Finding the biaxial strain in its plane for a target mean nearest-neighbour distance in Sn5SeS9 (single layer)

For Sn5SeS9 (single layer), the biaxial strain in its plane is varied until the mean nearest-neighbour distance reaches 2.5757 Å, within 0.0010 Å. Each value comes from PBEsol in VASP 6.6.1. Only the settings 0, +1, +2 and +3 % are available for runs.

We start at +1 % and obtain 2.5841 Å. Stretching a crystal usually moves its atoms apart. With the value so far too high, the search continues at 0 %, which yields 2.5750 Å. With this result inside the tolerance, the search is complete.